## On the strain along [1-100] under uniaxial stress required for a chosen transverse strain in Al2CS (R3m)

This search looks for the strain along [1-100] under uniaxial stress at which the transverse strain of Al2CS (R3m) equals −0.11 %, with a tolerance of 0.02 %. The calculations are done with PET-OMAD-S in UPET. Only the settings -1, -0.5, +0.5 and +1 % can be computed.

The search begins at −0.5 %, which gives 0.11 %.
The value so far is too high. Since a crystal that is stretched in one direction usually shrinks across it, the next setting is +0.5 %. It gives −0.12 %.
The search ends here, after two runs. The result is within the tolerance.